For AlP (zinc blende), the shear strain between [110] and [001] is changed until the minimum direct gap comes to 3.99 eV, within 0.01 eV. Method: G0W0@PBE. Program: ABINIT 10.8.3. The calculations use structures relaxed beforehand with PBEsol. Runs are available only at 0, +0.75, +1.5 and +2.25 %.

At 0 %, the first run gives 4.09 eV. First run: extreme setting, value too high. Remaining settings lie on one side. Run at +1.5 % gives 4.01 eV. The value moved the right way, not far enough. Going on to +2.25 % gives 3.96 eV. The search ends without a match. +1.5 % and +2.25 % are neighbours, and 3.99 eV falls between their results. Neither is close enough. Closest: +1.5 % at 4.01 eV. Linear interpolation puts the target near +1.80 %.